Which of 14 crystals of space group C2/m has a formation energy of -0.59 eV/atom, within 0.09 eV/atom? The formation energy is calculated with r2SCAN in VASP, one candidate at a time.

Earlier calculations give the mean nearest-neighbour distance of each candidate, listed below.

| candidate | mean nearest-neighbour distance (Å) |
|---|---|
| SrTl2PbI6 | 3.30 |
| Y2Sc2AlN5 | 2.18 |
| NbW2Si4Ge2 | 2.63 |
| Zr4CN3 | 2.30 |
| HfTa3N4 | 2.24 |
| TiPtSn2Se8 | 2.56 |
| Y6ScInN8 | 2.39 |
| Hf3Ti2WN6 | 2.17 |
| GaAlSb2 | 2.82 |
| Mg2GeSn2O8 | 1.94 |
| Ta2NbW2C5 | 2.18 |
| Ta5Ag3 | 2.70 |
| NaLiCO3 | 1.58 |
| TiSiO4 | 1.81 |

Among crystals of space group C2/m, a larger mean nearest-neighbour distance has mostly gone with a higher formation energy in earlier results. The choice of the next candidate relies on this, within crystals of space group C2/m only.

A first calculation for Y2Sc2AlN5 yields -1.83 eV/atom. This is too low, so a crystal with a larger mean nearest-neighbour distance is next: Ta5Ag3, with 2.70 Å. It gives 0.43 eV/atom. Linear estimate: a mean nearest-neighbour distance of about 2.47 Å. The nearest remaining candidate, Y6ScInN8 (2.39 Å), gives -1.77 eV/atom. Drawing a straight line through the last two results gives a mean nearest-neighbour distance near 2.56 Å. TiPtSn2Se8, with 2.56 Å, is the closest left and gives -0.61 eV/atom. With this result the crystal meets the target of -0.59 eV/atom, after four runs in all.